# Adjusting thickness of a hydrogen-capped film with (110) faces to reach a target electron affinity for SiC (zinc blende)

At which thickness of a hydrogen-capped film with (110) faces does the electron affinity of SiC (zinc blende) reach 2.73 eV, within 0.03 eV? I answer this with PBE calculations in VASP. The crystal structures used here had been relaxed beforehand with PBEsol. The available settings are 6.2, 9.2, 12.3 and 15.4 Å. I cannot run the calculation at any other value.

At 12.3 Å, the first calculation yields 3.27 eV. This is too high. To learn which way to move, I run a second point at 9.2 Å, which gives 3.09 eV.

The change helped but not enough. Going on to 6.2 Å, I get 2.72 eV. The value is within the tolerance, which completes the search in three runs.